This search looked for the strain along [010] under uniaxial stress that gave Zr3Ti3C2N4 (Pmm2) a volume per atom of 10.796 Å³, within 0.020 Å³. The volume per atom was calculated with PBEsol, using Quantum ESPRESSO. For this question, the available settings were -2.4, -1.2, 0, +1.2 and +2.4 %, and each run used one of these values.

I started at 0 %, which gave 10.864 Å³. At this point the value was too high. From physics, stretching a crystal usually gives it more volume. Following this, −1.2 % was run next and gave 10.783 Å³. This result was close enough to the target of 10.796 Å³, and the search was stopped after two runs. Interpolating between the runs, exactly 10.796 Å³ would have been reached at about −1.01 %.